Selecting from crystals of space group Cmmm that contain oxygen by net spin moment per atom

Which of 12 crystals of space group Cmmm that contain oxygen has a net spin moment per atom of 1.22 μB, within 0.04 μB? We calculate the net spin moment per atom for one candidate at a time, with PBE in GPAW. Earlier calculations give the density of states near the Fermi level of each candidate. The table lists them.

| candidate | DOS within 0.2 eV of the Fermi level (states/eV per atom) |
|---|---|
| TiRuO4 | 0.6 |
| BaMn2O3 | 0.3 |
| TaMoO4 | 0.4 |
| CaMn2O3 | 0.4 |
| PtRuO4 | 0.6 |
| TiCrO4 | 0.3 |
| TiNbO4 | 0.6 |
| VGeO4 | 0.5 |
| SrMn2O3 | 0.4 |
| HfVO4 | 0.5 |
| IrSnO4 | 0.5 |
| VWO4 | 0.4 |

We draw on earlier results for crystals of space group Cmmm that contain oxygen. In these, a higher density of states near the Fermi level mostly means a smaller net spin moment per atom. That steers the choice.

First we calculate PtRuO4. We get 0.09 μB.

We need a higher value, so we move to a lower density of states near the Fermi level. BaMn2O3 has 0.3 states/eV per atom and gives 1.23 μB.

This is the crystal we are looking for, so the search ends.